# Finding the share of Se replaced by S that gives Hf3TeSe5 (single layer) the wanted mean nearest-neighbour distance

The task is to determine the share of Se replaced by S that brings the mean nearest-neighbour distance of Hf3TeSe5 (single layer) to 2.64 Å ± 0.01 Å, by calculations with PET-OMat-S in UPET 0.3.1. Runs can be performed at 0, 20, 60, 80 and 100 % and at no other settings.

The first run, at 80 %, gives 2.60 Å. This is too low, and one run does not show which direction to take. A second run at 60 % gives 2.61 Å. The target has not yet been reached in this direction, so 20 %, further along, is tried next and gives 2.64 Å. The target was 2.64 Å. This result is within the tolerance, so no further run is needed.